Finding the strain along [010] under uniaxial stress that gives W3MoO12 (Amm2) a target mean nearest-neighbour distance

Calculations with r2SCAN in VASP 6.6.1 are used to find the strain along [010] under uniaxial stress at which W3MoO12 (Amm2) has a mean nearest-neighbour distance of 1.817 Å, within 0.001 Å. Runs are available only at the following settings: -2.4, -1.2, 0, +1.2 and +2.4 %.

The first run, at 0 %, gives 1.820 Å. -1.2 % is chosen next because the value is too high and stretching a crystal usually moves its atoms apart. The calculation returns 1.817 Å. The target of 1.817 Å is met within the tolerance after two runs.